At which thickness of a film with (001) faces the mean nearest-neighbour distance of LaC2 (I4/mmm) reaches 1.709 Å, within 0.001 Å, is determined below by a series of PBEsol calculations in Quantum ESPRESSO. The available runs are restricted to the settings 9.8, 13.1, 16.3 and 19.6 Å.

The search starts at 13.1 Å, where the result is 1.711 Å. The result lies above the target. To establish the direction, a second calculation is carried out at 19.6 Å, which yields 1.719 Å. The last step moved away from the target, so the next run is at 9.8 Å, on the other side. It gives 1.709 Å. This lies within the tolerance, and the search is complete after three runs.